The search covers 13 crystals of four elements, looking for a band gap of 5.2 eV give or take 0.2 eV. Each candidate is calculated in turn, with B3PW91 in VASP. Relaxation of the structures was done first, with r2SCAN.

Below are the candidates and their already known mean atomic mass.

```
candidate   structure  mean atomic mass (u)
Mg2SiGeN4         I-4                    26
Sr2SiGeN4         I-4                    41
Sc2CuAgO4       P-6m2                    41
CdCu2SnTe4      I-42m                   109
Zn2Cd2TeS3        R3m                    72
Ga2CuAgO4       P-6m2                    47
In2CuAsTe2      I-4m2                   104
Cu2ZnSnSe4        I-4                    78
Zr2SiGeO8       I-4m2                    34
La4TeSO4         Cmmm                    78
Cu2ZnSnS4       I-42m                    55
ZnInNO         Pmc2_1                    53
Cs8TeSeS2        C2/m                   111
```

Earlier results suggest a rule for crystals of four elements. Those with a higher mean atomic mass mostly show a smaller band gap, and the next candidate is picked accordingly. First candidate: In2CuAsTe2. It gives 0.8 eV. That is too low, so next comes a crystal with a lower mean atomic mass: Sr2SiGeN4, at 41 u. It gives 5.1 eV. This is the crystal in question, and the search ends.